### A search over crystals of three elements for a given maximum atomic spin moment

We want to find, among 12 crystals of three elements, one with a maximum atomic spin moment of 4.37 μB, give or take 0.20 μB. I calculate the maximum atomic spin moment with PBE+U in VASP for one candidate after the other.

Here is the volume per atom of each candidate, as known from earlier calculations:

```
candidate           volume per atom (Å³)
Gd3Ag2P4 (Pnnm)                     21.9
NiTeO4 (P2_1/c)                     11.4
Mn3PF12 (Im-3m)                     15.7
Eu3Al2As4 (C2/c)                    26.8
EuNi4B (P6/mmm)                     12.9
Eu2Ge5N8 (Pmn2_1)                   14.3
NaMn2F6 (P321)                      13.2
TiFe2O4 (I4_1/amd)                  11.5
EuMn4P12 (Im-3)                     14.9
NbV3O8 (Cm)                         12.8
GdV2Fe10 (Immm)                     13.0
Mn6MoO12 (R-3)                      10.8
```

Earlier results for crystals of three elements show that those with a larger volume per atom mostly have a larger maximum atomic spin moment, so I used that to guide the choice.

The first calculation, for NbV3O8, gave 1.84 μB. That is too low, so the next candidate has a larger volume per atom: Gd3Ag2P4, with 21.9 Å³. It gave 6.88 μB. A straight line through the last two results puts the target at a volume per atom of about 17.4 Å³. Of the candidates left, Mn3PF12 comes nearest, at 15.7 Å³, and it gave 4.46 μB. Since that is close enough to 4.37 μB, this crystal is the one the search was meant to find, and the search ends after three runs.